This search sought the share of Hg replaced by Cd giving HgTe (wurtzite) a lattice parameter c of 7.520 Å, within 0.002 Å. All runs used PBEsol with VASP. Runs were possible only at 0, 16.7, 66.7, 83.3 and 100 %.

At 66.7 %, the first run gave 7.535 Å. The value was above the target. With a single run the direction was unknown, so a second run followed at 0 %, giving 7.554 Å.

Since the last step had moved away from the target, 83.3 % was tried next, on the opposite side. It returned 7.527 Å. The last step went the right way but not far enough, so the next run was at 100 %. It gave 7.521 Å. The result fell inside the tolerance, so no further runs were made. The search took four runs.